The question here is which thickness of a film with (010) faces brings the ionisation energy of AlGaPN (Cm) to 5.20 eV, within 0.05 eV. I ran PBE+D3 in GPAW to find it. I used structures relaxed with PBEsol as input for these calculations. The available runs cover 3.5, 5.2, 7 and 8.7 Å and nothing in between.

The first run, at 3.5 Å, gives 5.79 eV. My first run used a setting at one end of the available range, and the value came out too high. That left only the settings on one side. I ran 7 Å next, and it gave 4.89 eV. The target lies between the results at 3.5 Å and 7 Å, so I run 5.2 Å, between them. It gives 5.19 eV. So the answer is 5.2 Å, where the value is 5.19 eV, close enough to 5.20 eV. I needed three runs.